Setting the strain along [111] under uniaxial stress to hit a target minimum direct gap for Ba2YNbO6 (Fm-3m)

The question was which strain along [111] under uniaxial stress brings the minimum direct gap of Ba2YNbO6 (Fm-3m) to 2.97 eV, give or take 0.01 eV. I answered it with PBEsol runs in Quantum ESPRESSO. Keep in mind that the settings are limited to -4.5, -3, -1.5 and 0 %.

At -3 %, the result was 2.88 eV. The value was too low. With one point I didn't know the direction, so I tried -4.5 %. That gave 2.80 eV. A linear estimate from the last two runs puts the target near -1.3 %. I used -1.5 %, the closest setting available. The result was 2.97 eV. This lies within the tolerance of the target. The search took three runs.